**Locating a target surface energy within films that contain iridium**

The question is which of 10 films that contain iridium has a surface energy equal to 2.4 J/m² to within 0.1 J/m². Candidates are calculated one after another with PET-OMAD-S, using UPET. Earlier calculations give the following values of mean nearest-neighbour distance for the candidates.

```
candidate        crystal structure    film  mean nearest-neighbour distance (Å)
Pd2RhIr(010)                  C2/m   4.1 Å                                 2.58
LaIr2As2(110)               P4/nmm   8.7 Å                                 2.57
PtIrSi2(010)                Pmc2_1  18.1 Å                                 2.38
IrWO4(010)                    Cmmm  10.0 Å                                 1.95
AgIrRu2(110)                  Pmmm   8.9 Å                                 2.60
PtIr(11-20)                   R-3m   6.9 Å                                 2.62
Al4CuIr(11-20)                R-3m   6.2 Å                                 2.46
Al2PtIr(110)                P4/mmm   4.1 Å                                 2.60
VIrO4(100)                    Cmmm   9.4 Å                                 1.89
Al6Cu3Ir(11-20)               P3m1   6.2 Å                                 2.46
```

In earlier results for films that contain iridium, crystals with a larger mean nearest-neighbour distance mostly also had a higher surface energy, and this is used to direct the search.

For Al6Cu3Ir(11-20), the first crystal calculated, the surface energy comes out as 1.4 J/m². Since the value falls short of the target, the search moves to a larger mean nearest-neighbour distance. PtIr(11-20), at 2.62 Å, gives 2.6 J/m². From a linear estimate, the target corresponds to a mean nearest-neighbour distance near 2.59 Å. Pd2RhIr(010), with 2.58 Å, is the nearest remaining choice and gives 2.4 J/m². This crystal is the one sought, and the search ends.